At which share of C replaced by B does the mean nearest-neighbour distance of LaC2 (I4/mmm) come to 1.93 Å, within 0.01 Å? This question is answered here with r2SCAN calculations in GPAW. Only the settings 0, 25, 50, 75 and 100 % were available for the runs.

I started with a run at 25 %, which gives 1.78 Å. Since the value is too low and a single run cannot tell which direction to move in, a second run at 0 % was needed, and it gives 1.74 Å. Since the last change moved the value away from the target, I went to the other side instead, to 75 %, where the result is 1.88 Å. Because the last step was in the right direction but too small, 100 % was tried next, further along, and it gives 1.93 Å. That is within the tolerance, so this run concluded the search.